**PdSb2 (C2/c): setting the volume per atom through the choice of biaxial strain in the (001) plane**

Which biaxial strain in the (001) plane brings the volume per atom of PdSb2 (C2/c) to 24.32 Å³, within 0.04 Å³? Calculations with PBEsol in VASP 6.6.1 can answer this. Calculations can only be run at the following settings: -3.6, -2.4, -1.2 and 0 %.

At 0 %, the calculation gives 24.57 Å³.

Because stretching a crystal usually gives it more volume, and the current value is too high, the appropriate next step is −1.2 %. The run there gives 24.32 Å³. The result is within the tolerance, which ends the search after two runs.